At which number of layers does the minimum direct gap of Sn2SeS (Pmc2_1) reach 1.618 eV, within 0.050 eV? I answer this question with GLLB-SC calculations in GPAW 26.7.0. The geometries were fixed in advance by a relaxation with r2SCAN+rVV10, and these calculations used them as they were. I can only run the calculation at the following settings: 1, 2, 3 and 4 layers.

The first run, at 2 layers, gives 2.018 eV. The value so far is too high, but I do not yet know which way to go. A second run at 3 layers gives 1.792 eV. Going in the same direction, I try 4 layers next, since the last step did not go far enough. It gives 1.623 eV. This result lies within the tolerance of the target value, so no further run is needed.